This search concerned the pressure needed for Li2NbBiO6 (P4/m) to reach a minimum direct gap of 0.811 eV, within 0.010 eV. The minimum direct gap was calculated with r2SCAN, using VASP 6.6.1. Runs were possible at 0, 4, 8 and 16 GPa and at no intermediate or further settings.

The search began at 0 GPa, which gave 0.514 eV.

At the outermost setting the value was too low. This left the settings on one side only, and of these 8 GPa was taken next. It gave 0.677 eV.

A linear estimate from the last two runs put the target at about 14.6 GPa, so the next run was made at the nearest available setting, 16 GPa. It gave 0.814 eV.

The result lay within the tolerance of the target, so the search for 0.811 eV was complete after three runs.